# Tuning the band gap of CO2 (rutile) by pressure

Runs with HSE06 in VASP are used to find the pressure at which CO2 (rutile) reaches a band gap of 8.494 eV. A deviation of up to 0.005 eV is accepted. The geometries used here were relaxed with r2SCAN+rVV10 first. The runs are limited to 0, 1, 2 and 4 GPa.

The search begins with a run at 0 GPa, which gives 8.430 eV. The first run at an extreme setting gave a value that was too low. This leaves settings on one side only. We therefore try 2 GPa. The result is 8.497 eV. This result meets the target. The search stops after two runs. By interpolation, the value would be exactly 8.494 eV at about 1.91 GPa.